Which of 11 cadmium-doped crystals has a change in volume per atom of 2.0 %, to within 0.1 %? To answer this, candidates are calculated one after another with MACE-MPA-0, using MACE 0.3.16.

For each candidate, the distance to the site's neighbours has been determined in earlier calculations. These values are as follows.

| candidate | crystal structure | defect | mean distance to neighbours (Å) |
|---|---|---|---|
| Zn3GaInO6 | R3m | Cd-doped, cell of 44 atoms | 2.31 |
| ZnSb2O4 | P4_2/mbc | Cd-doped, cell of 28 atoms | 2.30 |
| LuScSi2O7 | C2 | Cd-doped, cell of 44 atoms | 2.34 |
| GaP | zinc blende | Cd-doped, cell of 32 atoms | 2.55 |
| MgZn2Se3 | P3m1 | Cd-doped, cell of 24 atoms | 2.67 |
| GaCuHg2Se4 | I-42m | Cd-doped, cell of 32 atoms | 2.68 |
| In2Ni3S2 | R-3m | Cd-doped, cell of 28 atoms | 2.82 |
| ScGa2InO6 | R3 | Cd-doped, cell of 40 atoms | 2.31 |
| ScVO4 | I4_1/a | Cd-doped, cell of 24 atoms | 2.29 |
| AlIn3O6 | R3 | Cd-doped, cell of 40 atoms | 2.35 |
| La2O3 | P-3m1 | Cd-doped, cell of 45 atoms | 2.70 |

For cadmium-doped crystals, a larger distance to the site's neighbours has mostly been accompanied by a smaller change in volume per atom in earlier results. This relation is used to direct the search. The search started from Cd-doped AlIn3O6, for which the calculated change in volume per atom is 0.5 %. The result lies below the target. Accordingly, Cd-doped ScVO4 was selected, whose distance to the site's neighbours of 2.29 Å is smaller. Its calculation yielded 11.1 %. The last two results, taken on a straight line, point to a distance to the site's neighbours of approximately 2.34 Å. This is best matched among the remaining crystals by Cd-doped LuScSi2O7, with 2.34 Å. The result was 2.0 %. This crystal meets the requirement, and the search is accordingly closed.